The aim of this search is to find which of 9 crystals of space group Pmmm has a net spin moment per atom of 1.89 μB, within 0.07 μB. The net spin moment per atom is calculated for one candidate at a time with PBE in VASP. The table below records the mean nearest-neighbour distance of the candidates, taken from earlier calculations.

| candidate | mean nearest-neighbour distance (Å) |
|---|---|
| TiCrCN | 2.088 |
| HfTi2TaO8 | 2.014 |
| HfV2WO8 | 1.981 |
| Fe2Ni5Cu | 2.493 |
| MnFePd2 | 2.694 |
| CaNiSO | 2.197 |
| Fe3W2MoGe2 | 2.648 |
| Mn3Fe9Co4 | 2.453 |
| CoNi2Pt | 2.499 |

Earlier results for crystals of space group Pmmm show that those with a larger mean nearest-neighbour distance mostly have a larger net spin moment per atom, and this guides the choice of candidates.

1. The search started from HfTi2TaO8, for which the calculated net spin moment per atom is 0.05 μB.
2. The last result is too low, so a crystal with a larger mean nearest-neighbour distance was taken next: MnFePd2, with a mean nearest-neighbour distance of 2.694 Å. It gave 1.91 μB.

The result matches the target of 1.89 μB, so this is the crystal that was looked for.